# Matching a set value of elastic constant C13 in a screen of crystals of space group R-3m

The question addressed was which of 12 crystals of space group R-3m attains an elastic constant C13 of 24 GPa, within 3 GPa. The elastic constant C13 was calculated successively for single candidates, using PBEsol with SIESTA. Values of volume per atom from earlier calculations are collected below for all candidates.

<table>
<tr><th>candidate</th><th>volume per atom (Å³)</th></tr>
<tr><td>BP</td><td>11.826</td></tr>
<tr><td>ZnAg3</td><td>16.053</td></tr>
<tr><td>Lu2C</td><td>19.878</td></tr>
<tr><td>GaP</td><td>20.623</td></tr>
<tr><td>ScAlN2</td><td>9.806</td></tr>
<tr><td>AlP</td><td>21.228</td></tr>
<tr><td>RbICl2</td><td>32.061</td></tr>
<tr><td>InP</td><td>25.957</td></tr>
<tr><td>KICl2</td><td>31.017</td></tr>
<tr><td>KNaI2</td><td>37.512</td></tr>
<tr><td>Ca2PI</td><td>28.679</td></tr>
<tr><td>LiAg3O2</td><td>16.071</td></tr>
</table>

Earlier results for crystals of space group R-3m show that those with a larger volume per atom mostly have a lower elastic constant C13. This is used to guide the choice of candidates.

The search was started with LiAg3O2. Its elastic constant C13 was found to be 73 GPa. The value exceeds the target. Accordingly, KICl2, whose volume per atom is larger at 31.017 Å³, was calculated next and yielded 9 GPa. Drawing a straight line through the previous two results pointed to a volume per atom of about 27.514 Å³. Among those left, Ca2PI (28.679 Å³) was closest. Its result was 22 GPa. This crystal meets the tolerance and is recorded as the result of the search, which required three runs.